Question: at what biaxial strain in the (0001) plane does the strain normal to the plane of V2Sn3Se2S8 (P3m1) reach -1.747 %, within 0.300 %? I answered this with PBE+D3(BJ) calculations in VASP 6.6.1. The setting can only take the values -3, -1.5, +1.5 and +3 %.

First run, at +3 %: -3.128 %. The last value is too low, and a crystal that is stretched in a plane usually gets thinner across it. The next setting is therefore -1.5 %, with a result of 1.630 %. A straight-line estimate through the last two runs gives about +1.7 %. Running the nearest setting, +1.5 %, yields -1.729 %. The target was -1.747 %, and this result is within the tolerance, which ends the search.